## Which biaxial strain in the (110) plane gives CaB6 (Pm-3m) the wanted mean nearest-neighbour distance

The question is at which biaxial strain in the (110) plane the mean nearest-neighbour distance of CaB6 (Pm-3m) reaches 1.871 Å, within 0.001 Å. I answered it with rVV10 calculations in the unnamed plane-wave code. Runs are possible only at 0, +0.8, +1.6 and +2.4 %.

The first setting is 0 %. The result is 1.867 Å. The value so far is too low. Since stretching a crystal usually moves its atoms apart, the next run was +1.6 %, which gave 1.876 Å. The last two runs give a linear estimate of about +0.71 %. The next run is at +0.8 %, the nearest setting, and gives 1.871 Å. This lies within the tolerance of the target, which ends the search.